Choosing from crystals of space group P3m1 by mean nearest-neighbour distance

The target is a mean nearest-neighbour distance of 2.17 Å, within 0.04 Å, among 12 crystals of space group P3m1. Each candidate's mean nearest-neighbour distance is calculated in turn with PBEsol in VASP 6.6.1.

The candidates and their known mean atomic masses are as follows.

| candidate | mean atomic mass (u) |
|---|---|
| ScInB2N4 | 30 |
| Si3C5 | 18 |
| Si3Ge5Sn3C | 68 |
| ZnHg3Se4 | 123 |
| HfNb2Mo3N6 | 61 |
| CdPbSeS | 108 |
| Zr2Ta | 121 |
| Ga2BSb3 | 86 |
| ZnGeO2 | 43 |
| TiNb2CN2 | 46 |
| Si7Ge4SnC4 | 41 |
| HfHgCO | 102 |

Among crystals of space group P3m1, a higher mean atomic mass has mostly gone with a larger mean nearest-neighbour distance in earlier results. That guided the choice here. The search begins with CdPbSeS, whose mean nearest-neighbour distance is 2.63 Å. Since the value is too high, the next choice is HfNb2Mo3N6, whose mean atomic mass is lower at 61 u. The result is 2.18 Å. That meets the target of 2.17 Å, and the search stops after two runs.